To locate the biaxial strain in the (001) plane that brings the minimum direct gap of NaLiO (P4/nmm) to 3.49 eV (tolerance 0.01 eV), we carried out a series of PBEsol calculations with Quantum ESPRESSO. Calculations are available only at the following settings: -2.4, -1.6, -0.8 and 0 %.

An initial calculation at 0 % yields 3.34 eV. The first run used the extreme setting and returned a value that was too low. This left settings on a single side of it, of which -1.6 % was tried next. The result was 3.44 eV.

Drawing a straight line through the two most recent runs gives an estimate of about -2.40 %. The nearest setting available is -2.4 %, which yields 3.49 eV. With the target of 3.49 eV reproduced within the tolerance, the search is complete.